To find the crystal among 15 crystals that contain aluminium whose density is 5.8 g/cm³, within 0.2 g/cm³, the candidates were calculated one by one with SevenNet at the SevenNet-l3i5 level. The following table gives the mean atomic mass of each candidate, which was known before the search.

| candidate | mean atomic mass (u) |
|---|---|
| Sc3AlInN5 (Imm2) | 34.7 |
| La2AlFeO6 (P4/mmm) | 45.7 |
| Zr2NbAlO8 (I-4) | 35.9 |
| LaAl2Pb2 (P-3m1) | 121.5 |
| NbAl (I4_1/amd) | 59.9 |
| Rb6AlTlO6 (Cm) | 60.0 |
| LaLuAl2O6 (P4/mmm) | 46.4 |
| CaLiAlF6 (P-31c) | 20.9 |
| Cr2Al (I4/mmm) | 43.7 |
| VAlO4 (P6_3mc) | 23.7 |
| BaAlAsO3F2 (P-62c) | 40.7 |
| Al3InN4 (P-43m) | 31.5 |
| Sr5AlIn4 (P4/mmm) | 92.4 |
| Y6AlN7 (C2/m) | 47.0 |
| AlB2 (P6/mmm) | 16.2 |

The choice of candidates was guided by earlier results for crystals that contain aluminium, which show that those with a higher mean atomic mass mostly have a higher density as well.

The search begins with Al3InN4, for which the calculation gives 4.4 g/cm³.

Because the last result is too low, NbAl was taken next, as its mean atomic mass of 59.9 u is higher, and the calculation gives 5.8 g/cm³.

Since this result lies within the tolerance, this crystal is the one being looked for, and the search was complete after two runs.